Let us ask at what pressure the density of ZrTiSe4 (P-4m2) equals 5.80 g/cm³, allowing a tolerance of 0.01 g/cm³. The answer comes from calculations with PET-OMAD-S, made in UPET. Only a discrete set of settings can be examined here, namely 0, 1, 2 and 3 GPa.

The search starts at 0 GPa, where the calculation gives 5.72 g/cm³. It helps here to recall that pressure raises the density. The value obtained so far is too low, so the next run uses 2 GPa, on the side this indicates, and yields 5.87 g/cm³. A straight line through the last two points meets the target at about 1.1 GPa. The nearest available setting, 1 GPa, yields 5.80 g/cm³. The result meets the target of 5.80 g/cm³ within the tolerance, which ends the search after three runs.